### The mean nearest-neighbour distance of Na3Sb (P6_3/mmc) as a function of share of Na replaced by K

I looked for the share of Na replaced by K at which Na3Sb (P6_3/mmc) has a mean nearest-neighbour distance of 3.1006 Å, allowing 0.0200 Å either way, and used PBEsol in GPAW 26.7.0 for every run. The settings are limited to 0, 16.7, 66.7, 83.3 and 100 %, so any run has to use one of them.

At 83.3 %, the first run gave 3.3800 Å. The result lies above the target, but one run says nothing about the direction, so I added a run at 100 %. That gave 3.4992 Å. A linear estimate from the last two runs points to about 44 %. I used 66.7 %, the closest available setting, and it gave 3.2763 Å.

Drawing a straight line through the last two results, I expected the target near 40 %. The closest setting I could use was 16.7 %, which gave 3.1546 Å. The last step went the right way but not far enough, so I went on to 0 %. It gave 3.1019 Å. Since this lies within the tolerance, no further runs were needed. The search took five runs in total.